Sought: the biaxial strain in the (100) plane that brings the strain normal to the plane of V2H (I4_1/amd) to -1.7 %, within 0.2 %. Each run uses PBE in VASP. The choice is limited to -2, -1, +1 and +2 %, since calculations are possible at these settings and at no others.

The search begins at -2 %, with a result of 1.7 %. It is known that a crystal that is stretched in a plane usually gets thinner across it. Because the current value is too high, the next run used -1 % and obtained 0.8 %. A linear estimate puts the target at roughly +1.8 %, so the next run is at +2 %, the closest setting. It gives -1.6 %. Since the result is within the tolerance, the search ends.